Finding the strain along [100] under uniaxial stress that gives TlCu2Se2 (I4/mmm) the wanted volume per atom

I need the strain along [100] under uniaxial stress at which TlCu2Se2 (I4/mmm) has a volume per atom of 21.43 Å³, with a tolerance of 0.02 Å³. To find it I ran r2SCAN calculations in the unnamed code at several settings. Only the following settings can be run: -1.5, 0, +1.5 and +3 %.

At 0 % the result is 21.29 Å³.

It is known that stretching a crystal usually gives it more volume. The value I have is too low, so I stepped to +3 % on the appropriate side and obtained 21.56 Å³.

A linear estimate from the last two points puts the target near +1.6 %. I ran the closest setting, +1.5 %, and got 21.42 Å³.

That meets the target within tolerance. I ended the search after three runs.